### Setting the density of TiBiO3 (cubic perovskite) by adjusting the pressure

The aim is to find the pressure giving TiBiO3 (cubic perovskite) a density of 8.21 g/cm³, accurate to 0.02 g/cm³. Each run is a SevenNet-l3i5 calculation in SevenNet. Any answer must be taken from the settings that can actually be run, which are 0, 2, 4 and 8 GPa.

The search begins with a run at 2 GPa, giving 8.32 g/cm³.

As pressure raises the density, and the result so far is too high, 0 GPa is tried next. It yields 8.22 g/cm³.

This meets the target of 8.21 g/cm³ within the tolerance, so no further runs are needed.